The lattice parameter b of Si3Ge4Sn (Amm2) as the share of Si replaced by Pb is varied

The task is to find the share of Si replaced by Pb at which Si3Ge4Sn (Amm2) has a lattice parameter b of 8.177 Å, to within 0.040 Å, using calculations with PBE in GPAW. The set of possible settings is fixed: runs can be made at 0, 33.3, 66.7 and 100 %, but not at any other value.

The first calculation, at 66.7 %, yields 8.680 Å.

This is too high, and from a single run we cannot tell which way to go, so we make a second run at 0 %. It gives 8.149 Å.

The result is within the accepted tolerance, so we can stop.

For an exact value of 8.177 Å, interpolation between the runs gives a setting of about 3.5 %.